Which of 9 crystals that contain indium has a degree of spin polarisation near the Fermi level of 20 %, within 3 %? To answer this, we calculate the degree of spin polarisation near the Fermi level with LDA in FLEUR, one candidate at a time. These calculations start from structures that had been relaxed with PBEsol, not with the method used for the values themselves. The mean atomic mass is already known for every candidate and is listed in the table below.

```json
[
  {"candidate": "Ti3Mn3InAs", "structure": "Amm2", "mean atomic mass (u)": 62.27},
  {"candidate": "PrIn5Rh", "structure": "P4/mmm", "mean atomic mass (u)": 116.85},
  {"candidate": "CrInFeCu", "structure": "P4mm", "mean atomic mass (u)": 71.55},
  {"candidate": "CrInCuRu", "structure": "P4mm", "mean atomic mass (u)": 82.86},
  {"candidate": "TbInAu2", "structure": "Heusler", "mean atomic mass (u)": 166.92},
  {"candidate": "CeIn3Hg2Rh", "structure": "P-4m2", "mean atomic mass (u)": 141.24},
  {"candidate": "SmInRh2Bi", "structure": "I4mm", "mean atomic mass (u)": 136.00},
  {"candidate": "Ti3Mn3InBi", "structure": "Amm2", "mean atomic mass (u)": 79.03},
  {"candidate": "In2CoCu", "structure": "P4/mmm", "mean atomic mass (u)": 88.03}
]
```

Among crystals that contain indium, earlier results show a general pattern: where the mean atomic mass is higher, the degree of spin polarisation near the Fermi level is mostly higher as well. This helps guide the search.

We begin with Ti3Mn3InBi. Its degree of spin polarisation near the Fermi level comes out as 3 %. As the value falls short of the target, a crystal with a higher mean atomic mass is chosen next. This is In2CoCu, at 88.03 u, and the result is 20 %. With 20 %, In2CoCu reaches the target of 20 %, after two runs in all.